The question addressed here is which strain along [100] under uniaxial stress yields a volume per atom of 24.064 Å³ for Zn2Cd3HgS6 (Cm), within 0.010 Å³. It is answered by PBE calculations in VASP 6.6.1. The set of settings for which runs are possible is limited to -1.2, 0, +1.2 and +2.4 %.

The search is started at 0 %, which yields 24.156 Å³.
It is known that stretching a crystal usually gives it more volume. With the value so far too high, −1.2 % was therefore calculated next, giving 24.067 Å³.
With 24.067 Å³ at −1.2 %, the target is met. In total, two runs were required.